We look for a crystal with a band gap of 4.1 eV, within 0.1 eV, among 8 crystals that contain chlorine, calculating one candidate after another with PW91 in Quantum ESPRESSO 7.5. The crystal structures had already been relaxed with PBEsol before these calculations were made. Each candidate comes with a known mean atomic mass, listed here:

| candidate | structure | mean atomic mass (u) |
|---|---|---|
| K4TaInCl12 | R-3m | 48.8 |
| Na4MgCdCl8 | P2/m | 36.6 |
| Cs2SnCl6 | Fm-3m | 66.4 |
| Hg2AsCl | P3m1 | 127.9 |
| Na2MgCl4 | Pbam | 30.3 |
| LiAgCl2 | R-3m | 46.4 |
| CsRbCl2 | P-3m1 | 72.3 |
| NaCl | rock salt | 29.2 |

Previous results for crystals that contain chlorine suggest a useful rule: where the mean atomic mass is higher, the band gap is mostly smaller. The search makes use of this.

1. For NaCl, the first crystal calculated, the band gap is 5.2 eV.
2. To bring the value down, the next choice has a higher mean atomic mass: K4TaInCl12, at 48.8 u, giving 1.7 eV.
3. A straight line through the last two results puts the target at a mean atomic mass of about 35.4 u. The nearest of the remaining candidates is Na4MgCdCl8, at 36.6 u, and it gives 4.1 eV.

That settles it: this is the crystal that meets the target of 4.1 eV.